For GeSnSe4 (single layer), the mean nearest-neighbour distance depends on the share of Se replaced by Te. The aim is a mean nearest-neighbour distance of 2.78 Å, within 0.01 Å. We calculate it with PET-OMat-S in UPET. The choice of setting is limited. A run can be made at 0, 25, 50, 75 and 100 % only.

A first calculation at 100 % yields 2.89 Å. The value from the first run is too high. That run used the outermost setting, so nothing lies further in that direction. We therefore turn to 75 %, and obtain 2.78 Å. The target of 2.78 Å is thus met. The search required two runs.